**Selecting one of the crystals that contain bismuth by its elastic constant C11**

Calculations with SevenNet-l3i5 in SevenNet were made one candidate at a time to find which of 10 crystals that contain bismuth had an elastic constant C11 of 227.1 GPa, with a tolerance of 7.0 GPa. The formation energy of each candidate was known from earlier calculations and is listed in the following table.

```
candidate      structure  formation energy (eV/atom)
Al2Ga5BiO12           R3                     -1.9631
Na2Ca6BiSbO12        R-3                     -2.2596
Bi3Sb5               R3m                     -0.0080
ZnPd6BBi             P-6                     -0.2821
MgSnBi2              R3m                      0.0191
YScBi2O6            P3m1                     -2.2395
LiBiO3               R-3                     -1.1948
Ag3Bi2SbSe6        P-3m1                     -0.2414
Ba2NbBiO6         P4/mmm                     -2.2999
Ba6GaBiO2         P4/mmm                     -1.3792
```

In choosing among the candidates, use was made of earlier results for crystals that contain bismuth: those with a higher formation energy had mostly shown a lower elastic constant C11.

1. The first crystal calculated was Na2Ca6BiSbO12. Its elastic constant C11 came out at 120.7 GPa.
2. Too low a value led to Ba2NbBiO6, whose formation energy of -2.2999 eV/atom was lower. The calculation gave 229.0 GPa.

With this, the crystal in question had been found, and the search concluded.